The task is to find the biaxial strain in its plane that brings the minimum direct gap of PbSeO3 (single layer) to 3.86 eV, within 0.01 eV. Each run is a calculation with PBEsol in GPAW. Only the settings -0.75, 0, +0.75 and +1.5 % are available for the calculations.

Step 1: run at 0 %. The value is 3.82 eV. The result is below the target. To learn which way the value moves, we run at +0.75 %. This gives 3.77 eV.

A straight line through the last two runs reaches the target at about −0.60 %. The nearest available setting is −0.75 %. It gives 3.86 eV. That is close enough to 3.86 eV. No further run is needed.